Which biaxial strain in the (001) plane brings the mean nearest-neighbour distance of SnSiO4 (Cmmm) to a set value?

For SnSiO4 (Cmmm), find the biaxial strain in the (001) plane that gives a mean nearest-neighbour distance of 1.851 Å, to within 0.001 Å. You compute each setting with PBEsol in GPAW. For this task, you pick your runs from 0, +0.8, +1.6 and +2.4 % and from nothing else.

At 0 %, the first calculation yields 1.844 Å. The current value is too low. From physics we know that stretching a crystal usually moves its atoms apart, so +1.6 % is the sensible next choice. It yields 1.858 Å. Drawing a straight line through the last two results puts the target near +0.80 %. The run at +0.8 %, the nearest setting, gives 1.851 Å. That meets the target within the tolerance. The search ends here, after three runs.

Here are all the runs so far, listed in the order in which they were done.

| strain (%) | mean nearest-neighbour distance (Å) |
|---|---|
| 0 | 1.844 |
| 1.6 | 1.858 |
| 0.8 | 1.851 |